At which pressure does the change in volume per atom of TiN (rock salt) reach -3.11 %, within 0.10 %? I answer this with MEAM calculations in LAMMPS. Runs are possible at 2.5, 5, 7.5 and 10 GPa, and at no settings outside this list.

I start at 5 GPa, which gives -1.60 %.

This is too high. To learn which way to move, I run a second point at 2.5 GPa, which gives -0.82 %.

A linear estimate from the last two runs puts the target near 9.8 GPa, so I run at 10 GPa, the closest setting available. It gives -3.08 %.

The value is within the tolerance, which completes the search in three runs.